We sought the biaxial strain in its plane at which the work function of ZrTiTe4 (single layer) reached 4.972 eV to within 0.005 eV, using PBEsol calculations in the unnamed code. Runs were possible only at -1.2, 0, +1.2 and +2.4 %.

The first run, at 0 %, gave 4.909 eV. Too low, with no direction known from one run: the next run was at +2.4 % and gave 4.973 eV. It was within the tolerance, so the search stopped there. Between the runs, interpolation gave about +2.36 % for exactly 4.972 eV.